The question was at which strain along [11-20] under uniaxial stress the density of SiC (P3m1) would come to 3.252 g/cm³, with a tolerance of 0.007 g/cm³. Calculations with r2SCAN in the unnamed plane-wave code were used to answer it. Runs could be carried out only at -3, -1.5, 0, +1.5 and +3 %.

At +1.5 %, the first calculation gave 3.187 g/cm³. The next setting followed from physics: stretching a crystal usually lowers its density. As the value was too low, we ran 0 %, which gave 3.222 g/cm³.

From the last two runs, a linear estimate placed the target near −1.3 %. We used the closest available setting, −1.5 %, and obtained 3.257 g/cm³. This met the requirement, and no further runs were made.

All runs made so far are collected in the following table in the order they were carried out.

\begin{tabular}{lr}
\hline
strain (\%) & density (g/cm³) \\
\hline
1.5 & 3.187 \\
0 & 3.222 \\
-1.5 & 3.257 \\
\hline
\end{tabular}